# The static permittivity of HfO2 (P2_1/c) as a function of biaxial strain in the (001) plane

At which biaxial strain in the (001) plane does the static permittivity of HfO2 (P2_1/c) come to 17.1, within 0.1? I answered this with PBEsol calculations in VASP 6.6.1. Runs can be done at -2.25, -1.5, -0.75 and 0 % and at no other setting.

The search began at 0 %, with a result of 17.5.

My first run used a setting at one end of the available range, and its value was already too high. That left only the settings on one side, so I ran −0.75 % next, which gave 17.1. Since this lies within the tolerance, no further runs were needed. The search took two runs in total.